For IrMoO5 (Amm2), which biaxial strain in the (001) plane brings the density of states near the Fermi level to 0.320 states/eV per atom, within 0.006 states/eV per atom? We calculate it with PBE, using VASP 6.6.1. The available runs are at 0, +1.5, +3 and +4.5 % only.

The first calculation is at 0 %, and it gives 0.282 states/eV per atom.

The first run used a setting at the end of the range. Its result was too low. Only settings on one side remain. The next run uses +1.5 %. It gives 0.308 states/eV per atom.

That step went the right way but not far enough, so we go on to +4.5 %. It gives 0.371 states/eV per atom.

Since +1.5 % and +4.5 % bracket the target, the next run is at +3 %, between them: 0.339 states/eV per atom.

So the search ends without a match. +1.5 % and +3 % are adjacent settings that bracket 0.320 states/eV per atom, but neither is close enough. Of the two, +1.5 % is closer, giving 0.308 states/eV per atom. A linear estimate puts the crossing at about +2.1 %.

Laid out in one table, in the order they were done, the runs look like this:

```
strain (%)  DOS within 0.2 eV of the Fermi level (states/eV per atom)
0                                                               0.282
1.5                                                             0.308
4.5                                                             0.371
3                                                               0.339
```